Which of 12 films with (11-20) faces has a surface energy of 3.738 J/m², within 0.090 J/m²? The surface energy is calculated for one candidate at a time, with PBEsol in SIESTA. Values of the mean nearest-neighbour distance from earlier calculations are given below for all candidates.

| candidate | crystal structure | film | mean nearest-neighbour distance (Å) |
|---|---|---|---|
| KYS2(11-20) | R-3m | 4.1 Å | 2.7134 |
| NiPdBi2(11-20) | P-3m1 | 6.4 Å | 2.6760 |
| HgZnTe2(11-20) | P3m1 | 6.8 Å | 2.6610 |
| InSb(11-20) | wurtzite | 7.0 Å | 2.8313 |
| LiInO2(11-20) | R-3m | 7.9 Å | 2.0536 |
| ZnCdPF(11-20) | P-6m2 | 4.0 Å | 2.2846 |
| CaCu2S2(11-20) | P-3m1 | 11.5 Å | 2.3865 |
| SrAl2Si2(11-20) | P-3m1 | 4.2 Å | 2.6029 |
| Al3NiCu(11-20) | P3m1 | 6.1 Å | 2.4200 |
| NbP(11-20) | WC type | 9.9 Å | 2.4888 |
| Ga2InSbAs2(11-20) | P3m1 | 4.3 Å | 2.5052 |
| TiBeB(11-20) | P-6m2 | 6.6 Å | 2.0045 |

For films with (11-20) faces, earlier results indicate that the surface energy mostly falls as the mean nearest-neighbour distance rises. Candidates were therefore chosen on this basis.

The calculation for the first candidate, KYS2(11-20), yields 0.645 J/m².

Since the value is too low, a candidate with a smaller mean nearest-neighbour distance is chosen. TiBeB(11-20) (2.0045 Å) gives 3.773 J/m².

The target 3.738 J/m² is thereby met, so this crystal was taken as the one looked for.